The aim is to find, among 10 films that contain germanium, one whose ionisation energy comes to 6.56 eV, within 0.10 eV. I ran PBEsol in CP2K for one candidate at a time. All structures come from an earlier relaxation with r2SCAN, and I used them as they were.

From earlier calculations I already have the band gap of every candidate. They are listed here:

| candidate | crystal structure | film | band gap (eV) |
|---|---|---|---|
| GeSnO4(100) | I-4m2 | 7.8 Å | 1.49 |
| HfGeO4(010) | Cmmm | 13.3 Å | 1.42 |
| SiGeO4(001) | P-42_1m | 5.6 Å | 2.89 |
| TiNiGe(110) | half-Heusler | 11.9 Å | 0.16 |
| Ge2Sb2Te5(010) | Cm | 12.0 Å | 0.51 |
| SiGe2(001) | C2/c | 16.2 Å, H-capped | 0.70 |
| Sc2HfGeO7(010) | Cm | 4.4 Å | 3.30 |
| Ge2SiN4(010) | P2_1/m | 7.6 Å | 0.95 |
| Si2GeSnC2(100) | I-4m2 | 3.5 Å | 0.43 |
| Si3Ge2(001) | C2/m | 10.7 Å, H-capped | 1.22 |

Among films that contain germanium, the earlier calculations mostly pair a larger band gap with a higher ionisation energy. I applied this rule only to films that contain germanium when choosing the next candidate.

I started with SiGeO4(001), whose ionisation energy came out as 8.23 eV. Too high. I picked GeSnO4(100) next, with a smaller band gap of 1.49 eV, and obtained 6.58 eV. The value is close enough to 6.56 eV, so this crystal is the one I wanted, found after two runs.